At which biaxial strain in the (0001) plane does the in-plane stress of Li2ZrF6 (P-31m) reach 0.9 GPa, within 0.1 GPa? We answer this with PBEsol calculations in VASP 6.6.1. Only the settings -1, -0.5, +0.5 and +1 % are available for runs.

At -0.5 %, the first result is -0.5 GPa. Because more stretching needs more tensile stress, a value that is too low points to +0.5 %. That run gives 0.5 GPa. From the last two runs, a linear estimate puts the target at about +0.90 %. At +1 %, the nearest available setting, the result is 0.9 GPa. The result is within the tolerance, so no more runs are needed. The search took three runs.

Here are all the runs from this text, in the order they were carried out.

| strain (%) | in-plane stress (GPa) |
|---|---|
| -0.5 | -0.5 |
| 0.5 | 0.5 |
| 1 | 0.9 |